The aim was an effective hole mass of 1.46 mₑ for LaSc2SbO6 (R32), within 0.03 mₑ, by adjusting the pressure. All runs were r2SCAN calculations in VASP. Bear in mind that the only settings available for runs are 0, 4, 8, 12 and 16 GPa.

I started at 8 GPa, which gave 1.27 mₑ. Since the result is below the target and one run says nothing about the direction, I ran a second calculation at 4 GPa, which came to 1.45 mₑ. That falls within the tolerance, so no further runs were needed.